### Matching a target minimum optical phonon frequency within crystals of space group R32 that contain oxygen

Candidates from 12 crystals of space group R32 that contain oxygen are calculated one by one with r2SCAN in the unnamed code until one has a minimum optical phonon frequency of 136.9 cm⁻¹ within 4.0 cm⁻¹.

From earlier calculations, the candidates have the following bulk moduli.

```
candidate	bulk modulus (GPa)
YInO3	161.42
ScGaO3	208.95
CrBiO3	158.02
AlInO3	212.58
YAlO3	187.67
ScInO3	183.77
YGaO3	179.56
ScAlO3	218.69
CdSnO3	161.35
GaInO3	202.04
ZnSnO3	179.45
YTlO3	140.53
```

Among crystals of space group R32 that contain oxygen, a higher bulk modulus has mostly gone with a higher minimum optical phonon frequency in earlier results. The choice is guided by this.

We start with ScGaO3, whose minimum optical phonon frequency comes out as 174.7 cm⁻¹.

Too high. The next candidate has a lower bulk modulus: ScInO3, at 183.77 GPa, gives 161.8 cm⁻¹.

A lower bulk modulus should lower the result, so YInO3 (161.42 GPa) is calculated next, giving 138.0 cm⁻¹.

This is the crystal sought, and the search ends.